This part of the work searches over share of S replaced by Se for Sb2S3 (single layer) until its lattice parameter a matches 3.857 Å to within 0.008 Å, using PBEsol calculations in VASP. Only 0, 16.7, 50, 83.3 and 100 % are open to us as settings for the runs.

First up is the run at 0 %, which gives 3.777 Å. A value that is too low from the very end of the range narrows things down to one side. Our next run therefore used 50 %, and it returned 3.857 Å. That result falls inside the tolerance, which completes the search.